Task: find which of 14 crystals of space group P-6m2 has a Young's modulus of 55.2 GPa, within 9.0 GPa. The Young's modulus is calculated for one candidate at a time, with SevenNet-0 in SevenNet. Volume per atom for each candidate, known from earlier calculations:

```
candidate  volume per atom (Å³)
LiSc4Pb                   23.49
MnCo3                     10.36
Hf3MoN4                   11.25
In2CuSnO6                 12.96
TaNbN2                    11.02
Sc4CdPb                   23.63
LuSc2AlO6                 12.13
MnZnAl9W                  15.82
LaGaIn                    26.92
HgSbTe2                   37.92
LiNi6P4                   11.83
ZrHf4Al3                  20.19
YFeNiPt3                  17.02
Zr2V                      20.21
```

Earlier results on crystals of space group P-6m2 are used here. In that group, the Young's modulus is mostly lower where the volume per atom is larger. We start with YFeNiPt3. Result: 125.3 GPa. Too high. Next is a crystal with a larger volume per atom: LiSc4Pb, at 23.49 Å³. It gives 23.7 GPa. The last two results, on a straight line, point to a volume per atom of about 21.48 Å³. Zr2V (20.21 Å³) is nearest and gives 56.5 GPa. This crystal fits the target 55.2 GPa. The search ends here, after three runs.